### Band gap of AlIn4SbP4 (I-4) as a function of share of P replaced by As, and where it meets the target

For AlIn4SbP4 (I-4), the aim is to find the share of P replaced by As at which the band gap becomes 0.31 eV, within 0.04 eV. This was done with PBEsol, using Quantum ESPRESSO. I should say that runs are possible at 0, 25, 50, 75 and 100 % and at nothing in between.

I started at 100 %, which gave 0.00 eV. The first run was at one end of the available settings, and its result came out too low. That leaves only the settings on one side, so the next run used 75 %, which gives 0.17 eV.

Going by a straight line through the last two points, the target should be reached near 54 %. The nearest available setting, 50 %, gave 0.33 eV. This result is close enough to 0.31 eV, so no further runs are needed. The search took three runs in total.